Which of the crystals with the half-Heusler structure that contain silicon has the wanted shear modulus

Among 9 crystals with the half-Heusler structure that contain silicon, I look for one with a shear modulus of 30 GPa, within 1 GPa, calculating one candidate at a time with SevenNet-0 in SevenNet.

The formation energy of each candidate is known from earlier calculations and appears in the table below.

| candidate | formation energy (eV/atom) |
|---|---|
| HfCoSi | -0.7198 |
| CoMoSi | -0.1888 |
| CoPtSi | -0.4943 |
| PdPtSi | -0.7186 |
| CoSiGe | -0.3119 |
| NiPtSi | -0.6076 |
| HfNiSi | -0.7427 |
| TaNiSi | -0.4213 |
| VNiSi | -0.3364 |

For crystals with the half-Heusler structure that contain silicon, earlier results show the shear modulus mostly falling as the formation energy rises. I use this to pick the next candidate.

My first calculation is for HfNiSi and gives 45 GPa.

That is too high, so I take a crystal with a higher formation energy next: CoPtSi, whose formation energy is -0.4943 eV/atom. It gives 43 GPa.

Too high, so I move to a higher formation energy. CoSiGe has -0.3119 eV/atom and comes out at 18 GPa.

A straight line through the last two results puts the target at a formation energy of about -0.3995 eV/atom. Of the crystals left, TaNiSi comes nearest (-0.4213 eV/atom), and it gives 30 GPa.

This lies within the tolerance, so the search ends with this crystal after four runs.